The search covers 13 crystals that contain carbon, looking for a band gap of 3.356 eV with a tolerance of 0.200 eV. Each candidate is calculated separately with rVV10 in the unnamed code. Earlier calculations give the volume per atom of each candidate, listed in the table below.

| candidate | structure | volume per atom (Å³) |
|---|---|---|
| Ti3GeSnC3 | P3m1 | 16.21 |
| HgH14C14N2Cl2O | P-1 | 10.93 |
| TiSi3SnC3 | P3m1 | 13.66 |
| H4CSN2 | Pnma | 10.55 |
| H4SeC9N2 | C2/m | 10.58 |
| H3CCl | P2_1/c | 12.10 |
| MgH6C2 | P2_1/c | 8.54 |
| H2C6S2I2O | P-1 | 16.72 |
| H3CBr | P2_1/c | 13.32 |
| ZnH10C10N2Cl4 | P2_1/c | 12.30 |
| H3CI | P2_1/c | 15.71 |
| TaSnPbC | R3m | 23.50 |
| Si3GeSnC3 | P3m1 | 14.68 |

For crystals that contain carbon, earlier results link a larger volume per atom with a smaller band gap in most cases, which indicates where to look next. First, H3CI is calculated, giving a band gap of 3.103 eV. This is too low, so a crystal with a smaller volume per atom is next: Si3GeSnC3, with 14.68 Å³. It gives 0.000 eV. The result for Si3GeSnC3 moved away from the target, against the rule of thumb, so the volume per atom is not all that matters. The search continues. A value that is too low calls for a smaller volume per atom, so MgH6C2, whose volume per atom is 8.54 Å³, is calculated next, giving 3.360 eV. This is the crystal sought, and the search ends.